Task: find which of 12 crystals that contain molybdenum has a Fermi velocity of 6.29 ×10⁵ m/s, within 0.20 ×10⁵ m/s. The Fermi velocity is calculated for one candidate at a time, with TPSS in VASP 6.6.1. The input structures had already been relaxed using PBEsol.

For every candidate, the mean atomic mass is known in advance. It is given below.

\begin{tabular}{lrr}
\hline
candidate & structure & mean atomic mass (u) \\
\hline
TaMoN2 & P-6m2 & 76.2 \\
MoSiC2 & P-4m2 & 37.0 \\
Ti2RuMo & P4/mmm & 73.2 \\
W3Mo & P2/m & 161.9 \\
TiNbMo2 & P2/m & 83.2 \\
VMoN2 & P-6m2 & 43.7 \\
WMo & R-3m & 139.9 \\
TaW2Mo & Pmmm & 161.1 \\
AgMo & WC type & 101.9 \\
NbMo & R-3m & 94.4 \\
NbWMo2 & P2/m & 117.2 \\
NbMoN2 & P-6m2 & 54.2 \\
\hline
\end{tabular}

In earlier results for crystals that contain molybdenum, mean atomic mass and Fermi velocity mostly rise together. A higher mean atomic mass points to a higher Fermi velocity. The next candidate is picked on that basis.

Run 1 is MoSiC2. The Fermi velocity comes out at 3.91 ×10⁵ m/s.

Below target. Next candidate: AgMo, whose mean atomic mass is higher at 101.9 u. Result: 6.02 ×10⁵ m/s.

A straight line through the last two results puts the target at a mean atomic mass of about 110.2 u. Of those left, NbWMo2 comes nearest (117.2 u). It gives 7.42 ×10⁵ m/s.

Summary after three runs: the wanted crystal should have a mean atomic mass from 101.9 u to 117.2 u. This estimate comes from the results and the search rule. No remaining candidate fits the interval. The best result was 6.02 ×10⁵ m/s, for AgMo.